We look for the shear strain between [110] and [001] at which the minimum direct gap of Li2S (antifluorite) reaches 4.35 eV, within 0.01 eV, and answer this with PBE calculations in FLEUR MaX-R8.1. We relax the crystal structures with PBEsol before these calculations. We restrict the search to 0, +1.5, +3 and +4.5 %, since the setup allows runs at these settings only.

We begin with a run at 0 %, which gives 4.38 eV. At the outermost setting the first run gives a value that is too high. The remaining candidates all lie on one side, and the next run, with +3 %, gives 4.30 eV.

A linear estimate from the last two runs puts the target near +1.1 %. We run the nearest available setting, +1.5 %, and get 4.35 eV. That meets the tolerance, and the search for 4.35 eV ends here.